We determine the biaxial strain in the (001) plane at which the density of Mg2Zn3O5 (Cm) reaches 4.534 g/cm³, within 0.005 g/cm³, using rigid-ion Morse calculations in LAMMPS. Calculations are available only at -2.4, -1.2, 0, +1.2 and +2.4 %.

A first run at 0 % returns 4.555 g/cm³.

The value so far is too high. Since stretching a crystal usually lowers its density, the next run used +2.4 %, which gave 4.519 g/cm³.

A straight line through the last two runs reaches the target at about +1.4 %. The nearest available setting, +1.2 %, gives 4.531 g/cm³.

The target of 4.534 g/cm³ is thus met within the tolerance, and the search stops here.